Matching a required elastic constant C11 within crystals that contain calcium

This entry records a search among 14 crystals that contain calcium for one with an elastic constant C11 of 172.21 GPa, within 7.00 GPa. Candidates are calculated one after another with MACE-MPA-0, using MACE 0.3.16.

Previously calculated values of the volume per atom are as follows for each candidate.

| candidate | volume per atom (Å³) |
|---|---|
| CaBiAsO6 (P312) | 13.6 |
| CaCu2PbSe4 (I-4) | 27.6 |
| CaGa5 (F-43m) | 20.3 |
| CaCd2PbO4 (P4/mmm) | 15.6 |
| Sr2CaSe3 (P-3m1) | 29.7 |
| SrCaO2 (R-3m) | 15.8 |
| Ca3Cu8 (Im-3m) | 17.3 |
| CaAg4Sb2 (R-3m) | 22.8 |
| Ca3Li3SbAsP (P-6) | 21.9 |
| Ca2OsH6 (Fm-3m) | 10.6 |
| Ca4BiAsO (I4mm) | 25.5 |
| CaTiTeO2 (P4/mmm) | 18.3 |
| CaGeO3 (cubic perovskite) | 10.9 |
| CaAg4As2 (R-3m) | 20.3 |

Among crystals that contain calcium, a larger volume per atom has mostly gone with a lower elastic constant C11 in earlier results. The search uses this to pick the next candidate.

First, CaGeO3 is calculated: 276.58 GPa. Since this lies above the target, the next candidate is CaGa5, with a larger volume per atom of 20.3 Å³. It gives 57.81 GPa. Drawing a straight line through the two latest results gives a volume per atom of about 15.4 Å³. CaCd2PbO4, with 15.6 Å³, is the nearest of those remaining and gives 204.86 GPa. The last two results, joined by a straight line, reach the target at a volume per atom of approximately 16.6 Å³. The next candidate is therefore Ca3Cu8 (17.3 Å³), giving 97.64 GPa. On a linear estimate, the target corresponds to a volume per atom near 16.1 Å³. Among the remaining crystals SrCaO2 is closest, at 15.8 Å³, and its result is 172.93 GPa. The search is complete after five runs, as this is the crystal sought.